Screening crystals that contain tantalum for a chosen value of the formation energy

Calculations with LDA in VASP 6.6.1 are used, one candidate at a time, to find which of 11 crystals that contain tantalum has a formation energy of -2.673 eV/atom to within 0.100 eV/atom.

From earlier calculations, the volume per atom is available for every candidate. These values appear in the table that follows.

```json
[
  {"candidate": "ZrTa2Fe", "structure": "P4/mmm", "volume per atom (Å³)": 16.40},
  {"candidate": "LaScTa2O8", "structure": "C2", "volume per atom (Å³)": 11.93},
  {"candidate": "Ta2SiGe", "structure": "Cmmm", "volume per atom (Å³)": 15.72},
  {"candidate": "ScTi6Ta", "structure": "P-6m2", "volume per atom (Å³)": 16.88},
  {"candidate": "Sr2TaBiO6", "structure": "P4/mmm", "volume per atom (Å³)": 14.73},
  {"candidate": "HfTaNb2N4", "structure": "Pmm2", "volume per atom (Å³)": 10.48},
  {"candidate": "HfTaSi2", "structure": "Pmmm", "volume per atom (Å³)": 15.89},
  {"candidate": "TaCoIrRu", "structure": "Pmmm", "volume per atom (Å³)": 13.38},
  {"candidate": "NaTaO3", "structure": "R3c", "volume per atom (Å³)": 11.55},
  {"candidate": "TaNb2CN2", "structure": "Immm", "volume per atom (Å³)": 10.54},
  {"candidate": "LaTaO4", "structure": "P2/c", "volume per atom (Å³)": 13.25}
]
```

The choice of the next candidate draws on earlier results for crystals that contain tantalum: there, a larger volume per atom mostly accompanies a higher formation energy.

1. For ZrTa2Fe, the first candidate, the formation energy comes out as -0.042 eV/atom.
2. With the value too high, LaScTa2O8 follows, having a smaller volume per atom of 11.93 Å³. It gives -3.542 eV/atom.
3. A straight line through the last two results puts the target at a volume per atom of about 13.04 Å³. Of the candidates left, LaTaO4 comes nearest at 13.25 Å³, and it gives -3.628 eV/atom.
4. With LaTaO4, the result departs from the target rather than approaching it, so volume per atom does not account for everything. The search proceeds. Next comes Sr2TaBiO6, chosen for its larger volume per atom of 14.73 Å³ because the last result was too low, and it yields -2.654 eV/atom.

With this result inside the tolerance, the search among crystals ends after four runs.